At what strain along [001] under uniaxial stress does the mean nearest-neighbour distance of Si2GeSnO8 (Pm) reach 1.8352 Å, to within 0.0005 Å? We answer this with r2SCAN calculations in VASP. Since calculations could be done at 0, +0.8, +1.6 and +2.4 % only, the question must be answered among these values.

The search opens with a run at +2.4 %, which gives 1.8382 Å.

+1.6 % is the next choice: the value is too high, and stretching a crystal usually moves its atoms apart. It yields 1.8349 Å.

Since this is within the tolerance of the target value, the search is complete after two runs.